Which share of Sc replaced by In gives the wanted band gap for MgSc6HfO12 (C2)

The band gap of MgSc6HfO12 (C2) should come to 4.009 eV, within 0.080 eV. I searched for the share of Sc replaced by In that does this, using HSE06 in VASP 6.6.1. I didn't relax the structures with the method used here. They had been relaxed with PBE beforehand. We can only run it at 0, 33.3, 50, 83.3 and 100 %.

The first run, at 83.3 %, gave 3.082 eV. The value was too low. With one point I didn't know the direction, so I tried 50 %. That gave 4.016 eV. This lies within the tolerance of the target. The search took two runs. Interpolating between runs, exactly 4.009 eV would be reached at about 50.2 %.